We look for the pressure at which the lattice parameter a of CrWP2Cl2 (P-6m2) equals 2.9590 Å, allowing a tolerance of 0.0004 Å. The answer comes from calculations with rev-vdW-DF2 in VASP. For this question, results exist at 0, 0.5, 1 and 1.5 GPa only.

We begin at 0.5 GPa, where the calculation gives 2.9561 Å.

Because pressure usually shortens the lattice parameters, a result that is too low tells us which side to search on. The next run uses 0 GPa and gives 2.9589 Å.

Since this lies within the tolerance, the search is finished.